The task is to find the biaxial strain in the (11-20) plane at which Li3P (P6_3/mmc) has a mean nearest-neighbour distance of 2.4686 Å, within 0.0030 Å. I use PET-MAD-S 1.6+D3(BJ) calculations in UPET 0.3.1 for it. Keep in mind that the setup allows -1, 0, +1 and +2 % and nothing else.

I start at +1 % and get 2.4549 Å. The value so far is too low. Since stretching a crystal usually moves its atoms apart, I move to +2 %, which gives 2.4707 Å. This lies within the tolerance, so I stop the search. By interpolation between the runs, the value would be exactly 2.4686 Å at about +1.87 %.